### Lattice parameter c of W4TeSe4S3 (P3m1) as a function of pressure

The question addressed is at which pressure the lattice parameter c of W4TeSe4S3 (P3m1) comes to 25.5918 Å, within 0.0300 Å. It is answered with r2SCAN+D3(BJ) calculations in VASP. The available settings are limited to 0, 0.5, 1, 1.5 and 2 GPa.

The initial calculation is performed at 0 GPa and yields 25.9562 Å. Because pressure usually shortens the lattice parameters, and the value so far is too high, the search was moved to 0.5 GPa. A value of 25.7492 Å was found. A straight-line estimate through the last two points gives about 0.88 GPa. The nearest available setting is 1 GPa, and it yields 25.5771 Å. The result is close enough to 25.5918 Å, so the search is ended. In total, three runs were made.